Out of 11 crystals of three elements, the goal is one with a band gap of 5.862 eV, within 0.200 eV. Candidates are calculated one after another with HSE06+D3(BJ) in the unnamed code. The crystal structures were relaxed beforehand with PBEsol, not with the method used for these values.

The table below gives the known mean atomic mass of each candidate.

| candidate | mean atomic mass (u) |
|---|---|
| ScAlO3 (R-3c) | 23.99 |
| BaTiO3 (cubic perovskite) | 46.64 |
| GaAlN2 (P3m1) | 31.18 |
| Zr4As4C (I4/mmm) | 75.18 |
| TaVS5 (Pm) | 56.03 |
| K4Se3S3 (P1) | 48.95 |
| Ga3InN4 (C2/m) | 47.50 |
| GaInN2 (P3m1) | 53.14 |
| BiVO4 (P4/nbm) | 53.99 |
| ZnSiO3 (Cm) | 28.29 |
| ZrSnO4 (Cmmm) | 45.66 |

Earlier results for crystals of three elements show that those with a higher mean atomic mass mostly have a smaller band gap. That is a useful guide when choosing the next candidate.

I started with ZnSiO3, which gives 2.833 eV. The result is below the target, so I moved to a crystal with a lower mean atomic mass, namely ScAlO3 (23.99 u). That gives 5.760 eV. ScAlO3 gives 5.760 eV, which meets the target of 5.862 eV, in two runs.